Using PET-MAD-S 1.6 in UPET, we looked for the biaxial strain in the (100) plane at which the density of ZrO2 (P2_1/c) comes to 5.715 g/cm³, allowing a deviation of 0.010 g/cm³. Calculations are available only at -1.6, -0.8, 0, +0.8 and +1.6 %, so the answer is limited to these settings.

Starting at 0 %, we obtain 5.771 g/cm³. The value so far is too high, and since stretching a crystal usually lowers its density, the next run moved to +1.6 %, which gave 5.663 g/cm³.

By a linear estimate from the last two results the target lies near +0.83 %, so the next run was at +0.8 %, the closest available, giving 5.718 g/cm³. This lies within the tolerance around the target of 5.715 g/cm³, so the search ends after three runs.